Using VASP 6.6.1 with PBEsol, runs at several values of the biaxial strain in the (0001) plane are made until the in-plane stress of La2O3 (P-3m1) is within 0.70 GPa of -7.60 GPa. Runs are available only at the following settings: -3, -1.5, +1.5 and +3 %.

At -1.5 %, the starting point, the result is -3.76 GPa.
Going to -3 % is the natural next step, because the value is too high and more stretching needs more tensile stress. The run at -3 % gives -7.95 GPa.
That is within the tolerance, so the search ends here.